We search for the biaxial strain in the (0001) plane that brings the density of Al3P2N (P3m1) to 2.76 g/cm³ within 0.01 g/cm³, using SevenNet-l3i5+D3(BJ) in SevenNet. Runs are available at -3, -1.5, 0 and +1.5 % and at no other setting.

We start at 0 % and obtain 2.68 g/cm³. The value so far is too low. Since stretching a crystal usually lowers its density, the search moves to -3 %, which gives 2.80 g/cm³. A straight line through the two latest points meets the target near -2.0 %. At -1.5 %, the closest available setting, we obtain 2.74 g/cm³. No available setting meets the tolerance. The neighbouring settings -3 % and -1.5 % bracket the target of 2.76 g/cm³, yet both miss it. Of the two, -1.5 % comes closest at 2.74 g/cm³. Linear interpolation places the target at about -2.0 %.

All runs described so far appear below, listed in the order of execution.

| strain (%) | density (g/cm³) |
|---|---|
| 0 | 2.68 |
| -3 | 2.80 |
| -1.5 | 2.74 |